Finding the strain along [100] under uniaxial stress that gives AlIn4As5 (I-4m2) a chosen mean nearest-neighbour distance

Let's find the strain along [100] under uniaxial stress at which the mean nearest-neighbour distance of AlIn4As5 (I-4m2) hits 2.6192 Å, within 0.0007 Å. We use MACE 0.3.16 with MACE-MPA-0 for each run. The list of possible settings is short: -2.4, -1.6, -0.8 and 0 %. Nothing outside that list can be run.

A first run at 0 % gives 2.6239 Å. The result is too high. It helps to recall that stretching a crystal usually moves its atoms apart. Following that, we try -1.6 %, which gives 2.6172 Å. If we draw a straight line through the last two points, it hits the target near -1.12 %. So we run at -0.8 %, the closest available setting, and get 2.6208 Å. No setting hits the target here. The neighbours -1.6 % and -0.8 % bracket 2.6192 Å, yet both miss by more than the tolerance. The nearest result comes from -0.8 %, at 2.6208 Å, and a straight line between the two puts the crossing near -1.16 %.